The aim of this experiment is to find the pressure at which TiAl3 (I4/mmm) has a bulk modulus of 106.9 GPa, with a tolerance of 1.0 GPa. The runs use PET-OMAD-S in UPET. We can perform runs at 0, 1.5, 3 and 6 GPa, but at no other settings.

Run 1 is made at 0 GPa. It gives 100.3 GPa. At the outer end of the range, the first run fell short of the target. This leaves one direction open, and the protocol continues with 3 GPa. The value obtained there is 114.0 GPa. From the last two results a linear estimate of 1.4 GPa follows. The nearest available setting to this is 1.5 GPa, which gives 107.3 GPa. The result lies close enough to the target of 106.9 GPa, and the search stops after three runs.

To close the protocol, the runs are listed below in the same order in which they were made.

```
pressure (GPa)  bulk modulus (GPa)
0                            100.3
3                            114.0
1.5                          107.3
```